The aim is to find the shear strain between [100] and [001] at which the mean nearest-neighbour distance of TaP (I4_1md) reaches 2.5053 Å, within 0.0006 Å. Calculations with PBEsol in Quantum ESPRESSO 7.5 answer this. Runs could be carried out at 0, +1.12, +2.25 and +3.38 % and at no other setting.

The initial setting is 0 %. It gives 2.5097 Å.

The first run was made at an extreme setting. Its result was too high. This left only the settings on one side as candidates. The next choice was +1.12 %, which gave 2.5055 Å.

This value is within the tolerance. The search ends after two runs.